# Matching a wanted defect formation energy within aluminium vacancies

The aim is to find, among 10 aluminium vacancies, one with a defect formation energy of 2.6 eV to within 0.1 eV. Each candidate is calculated in turn with PET-OMat-S in UPET. The table lists the outward shift of the neighbours for each candidate, taken from earlier calculations.

```
candidate   crystal structure                                                                               defect  mean outward shift of neighbours (Å)
Al10WMo                  P312                                           Al vacancy (site 3 of 5), cell of 35 atoms                                -0.028
AlInSbP                  Pmm2                                                         Al vacancy, cell of 31 atoms                                -0.250
AlGaAg2Te4                I-4                                                         Al vacancy, cell of 31 atoms                                -0.207
ZrHfAl4C5                 R3m                                           Al vacancy (site 4 of 4), cell of 32 atoms                                 0.146
AlCuSiSe4                 I-4                                                         Al vacancy, cell of 34 atoms                                -0.388
AlBP2                     R3m                                                         Al vacancy, cell of 27 atoms                                -0.322
Ga3AlAs4                  R3m                                                         Al vacancy, cell of 31 atoms                                -0.126
Al4PN3                     Pm  Al vacancy (site 4 of 4), +1.5% biaxial strain in the (001) plane, cell of 31 atoms                                 0.418
Al6AsP5                    Pm                                           Al vacancy (site 2 of 6), cell of 23 atoms                                 0.013
Al2AsP                   P3m1                                  Al vacancy (next to 3 As and 1 P), cell of 31 atoms                                -0.040
```

The choice is guided by earlier results for aluminium vacancies: where the outward shift of the neighbours is larger, the defect formation energy is mostly higher as well.

Starting with the Al vacancy in AlBP2, we obtain 2.4 eV.

Since the value is below the target, we turn to the Al vacancy in AlInSbP, with a larger outward shift of the neighbours of -0.250 Å. It returns 2.4 eV.

The result falls short of the target. We move to a larger outward shift of the neighbours and take the Al vacancy in AlGaAg2Te4 (-0.207 Å), which yields 2.6 eV.

With this, the crystal that was looked for is found.